**Search among crystals of space group I4/mmm for a chosen mean nearest-neighbour distance**

This section describes a search among 11 crystals of space group I4/mmm for a mean nearest-neighbour distance of 2.15 Å, within a tolerance of 0.04 Å. Each candidate was calculated in turn with PBEsol as implemented in ABINIT.

The mean atomic mass of every candidate is known in advance and is listed below.

| candidate | mean atomic mass (u) |
|---|---|
| K2PdF4 | 37 |
| AgSn2 | 115 |
| In | 115 |
| Sr2TiBr2N2 | 59 |
| K2PdBr4 | 72 |
| K2PdCl4 | 47 |
| MoSi2 | 51 |
| Li2MgTa2O7 | 43 |
| Ca2GeO4 | 31 |
| ZnPb2N2 | 102 |
| Ag5Br4F | 88 |

The choice is guided by earlier results for crystals of space group I4/mmm: those with a higher mean atomic mass mostly also have a larger mean nearest-neighbour distance. The search begins with Sr2TiBr2N2. Its mean nearest-neighbour distance is 2.42 Å. Since the result is too high, we moved to a lower mean atomic mass and calculated K2PdF4 (37 u), obtaining 2.23 Å. This is above the target, so we turned to Ca2GeO4, whose mean atomic mass of 31 u is lower. Its result is 1.98 Å. After three runs, the search was stopped without a match. Read together with the selection rule, the computed values point to a mean atomic mass between 31 u and 37 u, but none of the remaining candidates lies in that range. Of all results, that of K2PdF4 came closest, at 2.23 Å.